**Search among crystals that contain tellurium for a target Sommerfeld coefficient**

Among 13 crystals that contain tellurium, the one with a Sommerfeld coefficient of 1.70 mJ/(K²·mol of atoms), within 0.04 mJ/(K²·mol of atoms), is sought. The Sommerfeld coefficient is calculated with PBEsol+DMFT in w2dynamics for one candidate at a time. These calculations were performed on structures that had already been relaxed at the r2SCAN+D3(BJ) level. DMFT describes the paramagnet at 600 K. Values of maximum instantaneous d-shell moment from earlier calculations are given for each candidate in the following table.

\begin{tabular}{lr}
\hline
candidate & max. instantaneous moment of a d shell (μB) \\
\hline
HfNb2Te6 (P-31m) & 1.784 \\
Hf2NbTe6 (P-31m) & 1.794 \\
TiTeSe (P2\_1/m) & 1.509 \\
MoTe2 (P2\_1/m) & 1.755 \\
TiTe3 (P2\_1/m) & 1.584 \\
PdTeSe (P3m1) & 0.867 \\
Hf3TiTe8 (R-3m) & 1.528 \\
TiPtTe4 (P2/m) & 1.549 \\
Hf2VTe2S4 (C2/m) & 2.281 \\
TiTe2 (P6\_3/mmc) & 1.524 \\
TiTe2 (CdI2 type) & 1.547 \\
Ti4Te5S3 (Cm) & 1.551 \\
NbPt2Te3Se3 (P3m1) & 1.792 \\
\hline
\end{tabular}

Among crystals that contain tellurium, earlier results show that the Sommerfeld coefficient is mostly larger where the maximum instantaneous d-shell moment is larger. The candidates are chosen with this in mind.

A first calculation is made for TiTe2 (CdI2 type), yielding 1.26 mJ/(K²·mol of atoms).

The last result falls short of the target. A candidate with a larger maximum instantaneous d-shell moment is therefore calculated: TiTe3 (1.584 μB), which yields 0.99 mJ/(K²·mol of atoms).

Contrary to expectation, TiTe3 gives a value further from the target. This indicates that the maximum instantaneous d-shell moment is not all that counts, and further candidates are considered. A larger maximum instantaneous d-shell moment is sought in the next candidate because the last result lies below the target. This leads to MoTe2, with 1.755 μB, which gives 0.84 mJ/(K²·mol of atoms).

The result for MoTe2 moved away from the target, contrary to the rule of thumb, which shows that the maximum instantaneous d-shell moment is not the only factor. The search is continued. A larger maximum instantaneous d-shell moment is sought in the next candidate because the last result lies below the target. This leads to Hf2NbTe6, with 1.794 μB, which gives 1.80 mJ/(K²·mol of atoms).

This result is above the target, so a crystal with a smaller maximum instantaneous d-shell moment is taken next: HfNb2Te6, whose maximum instantaneous d-shell moment is 1.784 μB. It gives 1.72 mJ/(K²·mol of atoms).

The target is thereby met within the tolerance, and this crystal is taken as the one looked for.